# Search over biaxial strain in the (001) plane for a chosen volume per atom of MnBi2Se4 (C2/m)

I want the biaxial strain in the (001) plane that brings the volume per atom of MnBi2Se4 (C2/m) to 25.15 Å³, within 0.02 Å³, and I find it through PBEsol calculations in GPAW 26.7.0. Only the following settings can be used for a run: -1.5, -1, -0.5 and 0 %.

My first run is at −0.5 % and gives 25.34 Å³.

The value so far is too high. Since stretching a crystal usually gives it more volume, I moved to −1 %, which gave 25.22 Å³.

The straight line through the last two results crosses the target at about −1.29 %. At the nearest setting, −1.5 %, I get 25.11 Å³.

Between the neighbouring settings −1.5 % and −1 % the result passes 25.15 Å³, but it lands within the tolerance at neither. The nearest result is 25.11 Å³, at −1.5 %. A straight-line estimate places the target at about −1.32 %.